We sought the strain along [110] under uniaxial stress at which the uniaxial stress of SnC (zinc blende) reaches 2.5 GPa, within 0.3 GPa, using PBEsol calculations in GPAW 26.7.0. No setting other than -1.6, -0.8, +0.8 and +1.6 % is accessible to the calculations.

A first calculation at +1.6 % yielded 3.5 GPa.

So far the result is too high. It is known that more stretching needs more tensile stress. The search therefore moves to −0.8 %. There the value is −1.9 GPa.

From the last two runs, a linear estimate puts the target at about +1.16 %. The run at the nearest setting, +0.8 %, yielded 1.8 GPa.

The search ends without a suitable setting. The neighbouring settings +0.8 % and +1.6 % bracket the target of 2.5 GPa. Both results lie outside the tolerance. The nearer result is 1.8 GPa, obtained at +0.8 %. Linear interpolation places the target at about +1.13 %.